# In search of the right biaxial strain in the (001) plane: the mean nearest-neighbour distance of Ta (bcc)

The aim here is to find the biaxial strain in the (001) plane at which Ta (bcc) attains a mean nearest-neighbour distance of 2.858 Å, to within 0.001 Å. The answer comes from calculations with PBEsol, run in the unnamed plane-wave code. Within this study, a crystal can be computed at 0, +1, +2 and +3 % only.

Starting at 0 % gives a value of 2.842 Å.
It is well established that stretching a crystal usually moves its atoms apart. As the current result was too low, the setting +1 % was the sensible next choice, and it returned 2.850 Å.
Drawing a straight line through the last two points places the target near +2.0 %. The run is made at +2 %, the nearest possible setting, and returns 2.858 Å.
That is close enough to the target of 2.858 Å, so the search stops after three runs.